We want the biaxial strain in the (0001) plane at which the mean nearest-neighbour distance of Hf2TiNbN4 (R3m) comes to 2.171 Å, give or take 0.001 Å, and we are finding it with PET-OMAD-S in UPET. Runs are only possible at -2, -1, 0, +1 and +2 %.

Starting from -1 %, we get 2.177 Å. So far the result is too high. Since stretching a crystal usually moves its atoms apart, we moved to -2 % next, and that gave 2.171 Å. That is within the tolerance, so the search ends here after two runs.